A series of HSEsol calculations with VASP was used to identify the thickness of a film with (110) faces at which the electron affinity of CdSe (zinc blende) comes to 4.24 eV, within 0.03 eV. The crystal structures had previously been relaxed with PBE. Calculations are available only at the following settings: 4.4, 6.6, 8.8 and 11 Å.

The first setting, 4.4 Å, gives a value of 3.66 eV. The first run used the extreme setting and returned a value that was too low. This left settings on a single side of it, of which 8.8 Å was tried next. The result was 4.22 eV. The result is within the tolerance, so no further runs were required.